### Finding the biaxial strain in the (0001) plane that gives MoB2 (P6/mmm) a chosen volume per atom

At which biaxial strain in the (0001) plane does the volume per atom of MoB2 (P6/mmm) come to 8.491 Å³, within 0.020 Å³? This is answered with PBEsol in Quantum ESPRESSO 7.5. The calculations cover only the settings -3, -2, -1 and 0 %.

The first run, at 0 %, gives 8.612 Å³. The next run uses -2 % and gives 8.448 Å³. This choice follows from the last result, which was too high, and from the fact that stretching a crystal usually gives it more volume.

The target lies between the results at -2 % and 0 %. So the next run is at -1 %, between the two. It gives 8.537 Å³. Between -2 % and -1 % there is no further setting. The target of 8.491 Å³ falls between their results, but neither lies within the tolerance. So the search stops here. The closer one is -2 %, giving 8.448 Å³. A linear estimate places the target at about -1.5 %.